**Search over biaxial strain in the (001) plane for a target mean nearest-neighbour distance in GaAlP2 (P-4m2)**

This section determines the biaxial strain in the (001) plane at which GaAlP2 (P-4m2) has a mean nearest-neighbour distance of 2.358 Å, within 0.001 Å, using PET-OMat-S in UPET. At present, runs can be set up at -3, -2, -1 and 0 % only.

With the first setting, 0 %, the value is 2.384 Å.
It is known that stretching a crystal usually moves its atoms apart. As the current value is too high, the next setting is -1 %, and it gives 2.375 Å.
According to a straight line through the last two runs, about -2.9 % should meet the target. The run at -3 %, the closest setting, gives 2.358 Å.
The target of 2.358 Å is met within the tolerance, and no further runs are needed.